# Finding a target volume per atom among crystals of space group Cmmm

We look among 14 crystals of space group Cmmm for one with a volume per atom of 12.88 Å³, within 0.60 Å³. The volume per atom is calculated with PBE in GPAW 26.7.0, one candidate after another.

Before the search begins, the mean atomic mass is known for all candidates. The values are listed below.

```
candidate	mean atomic mass (u)
Ge3SnS4	58.10
ReW	185.03
GaFe2B2	40.61
CaZnH4	18.25
LaNiPt4	162.99
Ge3SnO4	50.07
Ba2SrTi3O9	43.32
Ge3SnSe4	81.56
ZnCdH4	30.30
LiZr2InNi	72.58
CoNiF4	32.27
Fe2CoNi	57.33
TiFeH2	26.43
GePbSe4	99.29
```

Earlier results for crystals of space group Cmmm show that those with a higher mean atomic mass mostly have a larger volume per atom. We use this to guide the choice among the candidates.

For ZnCdH4, the first candidate, the calculation yields 10.24 Å³.

We are below the target, so a crystal with a higher mean atomic mass comes next. For Ge3SnO4, with 50.07 u, the value is 14.23 Å³.

The linear estimate from the last two results is a mean atomic mass of about 43.38 u. Among the remaining crystals, Ba2SrTi3O9, with 43.32 u, is nearest, and its value is 12.81 Å³.

This crystal therefore meets the target of 12.88 Å³ within the tolerance, and the search ends after three runs.